# Which of the crystals that contain lead has the wanted elastic constant C11

Which of 13 crystals that contain lead has an elastic constant C11 of 133.7 GPa, within 6.0 GPa? We calculate the elastic constant C11 one candidate at a time with MACE-MPA-0 in MACE. From earlier calculations we already know the formation energy of every candidate. The table collects these values.

| candidate | structure | formation energy (eV/atom) |
|---|---|---|
| MgAl4PbO8 | F-43m | −2.66 |
| MgSnPbTe3 | P3m1 | −0.51 |
| MgPbSeC | R3m | 0.50 |
| RbLaPb2O6 | P4/mmm | −1.72 |
| Ca2TiPbO6 | P4/mmm | −2.38 |
| CdPb2Te3 | P-3m1 | −0.39 |
| PbGeO3 | R32 | −1.34 |
| NdAuPb | P6_3mc | −0.66 |
| SnPb4Se5 | I4/mmm | −0.55 |
| CdPbSe2 | R-3m | −0.53 |
| Pb3Te2S | I4/mmm | −0.43 |
| SnPb2SeS2 | P3m1 | −0.50 |
| Ba3Nb2PbO9 | P-3m1 | −2.71 |

Earlier results for crystals that contain lead show that those with a higher formation energy mostly have a lower elastic constant C11. We use this to guide the choice.

The search begins with CdPb2Te3 and obtains 58.5 GPa.

Too low, so we turn to a lower formation energy and pick PbGeO3 (−1.34 eV/atom). The result is 177.2 GPa.

A linear estimate from the last two results suggests a formation energy of roughly −0.99 eV/atom. The closest remaining candidate is NdAuPb (−0.66 eV/atom), which yields 131.8 GPa.

The result satisfies the target 133.7 GPa, so the search ends here. It takes three runs.